Search for HfO2 (Pca2_1): at what strain along [100] under uniaxial stress is the effective hole mass equal to 1.963 mₑ, within 0.010 mₑ? Each run is a PBE calculation in VASP. Runs are available only at -1, 0, +1 and +2 %.

Starting at 0 % gives 1.880 mₑ.

That is too low. One run does not show which way to go. A second run is made at +1 %. It gives 1.957 mₑ. That is close enough to 1.963 mₑ. Search done after two runs.